# Selection from zinc vacancies on the basis of defect formation energy

For a set of 13 zinc vacancies, a candidate with a defect formation energy of 5.46 eV, within 0.20 eV, was sought. The calculations were performed with the unnamed code and PBEsol, one candidate at a time. The outward shift of the neighbours of each candidate, as known from earlier calculations, is listed in the following table.

```
candidate    crystal structure                                                      defect  mean outward shift of neighbours (Å)
Zn2Cd3TeS4               I-4m2                                Zn vacancy, cell of 29 atoms                                  0.03
LiZn3CdPt3               P-4m2  Zn vacancy (next to 4 Cd, 4 Pt and 4 Zn), cell of 31 atoms                                 -0.06
Mg2Zn3CdO6                  R3                                Zn vacancy, cell of 23 atoms                                  0.47
TiZnTe4                   P2/m                                Zn vacancy, cell of 23 atoms                                 -0.09
MgZnO2                     R3m                                Zn vacancy, cell of 27 atoms                                  0.25
Zn2BiSbO6                  R-3                                Zn vacancy, cell of 39 atoms                                  0.16
Zn2NiCu                   Pmmm                                Zn vacancy, cell of 31 atoms                                 -0.04
Zn5Cd2Se2S5                R3m                  Zn vacancy (site 1 of 5), cell of 41 atoms                                 -0.02
Zn5Te3S2                   R3m                  Zn vacancy (site 2 of 5), cell of 29 atoms                                 -0.26
ZnCuAgPt                  Pmm2                                Zn vacancy, cell of 31 atoms                                 -0.03
Mg3Zn3SeS5                P3m1                  Zn vacancy (site 2 of 3), cell of 47 atoms                                  0.06
MgZn2O3                 P6_3mc                  Zn vacancy (site 1 of 2), cell of 47 atoms                                  0.19
Mg2Zn5O7                   R3m                  Zn vacancy (site 3 of 5), cell of 41 atoms                                  0.22
```

Earlier results for zinc vacancies show that those with a larger outward shift of the neighbours mostly have a higher defect formation energy. This trend was used to guide the choice of candidates.

1. A value of 3.34 eV was obtained for the first candidate, the Zn vacancy in Zn2Cd3TeS4.
2. Since the value fell short of the target, the Zn vacancy in Mg2Zn5O7, with a larger outward shift of the neighbours of 0.22 Å, was calculated next, yielding 5.53 eV.

With this value, the crystal sought was found, and no further candidates were examined.